**Finding the strain along [0001] under uniaxial stress that gives Ga2In2AsP3 (R3m) the wanted volume per atom**

We want the strain along [0001] under uniaxial stress at which Ga2In2AsP3 (R3m) has a volume per atom of 24.52 Å³, within 0.02 Å³. The calculations for this are done with PET-OMat-S in UPET 0.3.1. One practical point before we go on: calculations can be done only at 0, +1, +2 and +3 %.

We start at 0 % and get 24.38 Å³. Our result is too low, so we need to move the setting. We know that stretching a crystal usually gives it more volume. That points us to +2 %, which gives 24.66 Å³. With a straight line through the two latest results, we expect the target near +1.0 %. The nearest setting we have is +1 %, and there we get 24.52 Å³. This result is within the tolerance, and we are done after three runs.